## Finding the wanted volume per atom among crystals of four elements

We search 12 crystals of four elements for a volume per atom of 16.95 Å³, with a tolerance of 0.80 Å³. Candidates are calculated one by one using PBE in VASP 6.6.1.

The mean atomic mass needs no new calculation. Its values for all candidates are:

\begin{tabular}{lrr}
\hline
candidate & structure & mean atomic mass (u) \\
\hline
CaLiGaF6 & P-31c & 25.6 \\
ZrTa2GeO8 & P-4m2 & 54.5 \\
Y2AlFeO6 & P4/mmm & 35.7 \\
TiNbSi2Ge2 & C2 & 57.0 \\
Sc2PBr2Cl & Pmmm & 52.7 \\
MnFeCo3Pt3 & P4mm & 109.1 \\
BaSi3GeO9 & P-6c2 & 31.3 \\
ScAl3Ga2N6 & P3m1 & 29.1 \\
Ta2NbVSi2 & P3m1 & 93.7 \\
InTl2SbS4 & P-42c & 96.7 \\
Cs2Sn2I3Cl3 & Pmmm & 99.0 \\
CaNi2BiSb & P4/nmm & 97.6 \\
\hline
\end{tabular}

Among crystals of four elements, a higher mean atomic mass has mostly gone with a larger volume per atom in earlier results. The search uses this to choose candidates.

Starting with CaLiGaF6, we get 12.68 Å³.

The result falls short of the target. We pick a crystal with a higher mean atomic mass, Y2AlFeO6 at 35.7 u, and obtain 10.46 Å³.

Against expectation, Y2AlFeO6 moved the result away from the target. The mean atomic mass alone does not decide, and the search continues. We need a higher value and therefore a higher mean atomic mass. The next candidate, TiNbSi2Ge2 (57.0 u), yields 15.36 Å³.

We need a higher value and therefore a higher mean atomic mass. The next candidate, InTl2SbS4 (96.7 u), yields 30.22 Å³.

This is too high, so the next candidate has a lower mean atomic mass: Ta2NbVSi2, with 93.7 u. It gives 16.89 Å³.

This crystal is the one that was looked for, and the search ends.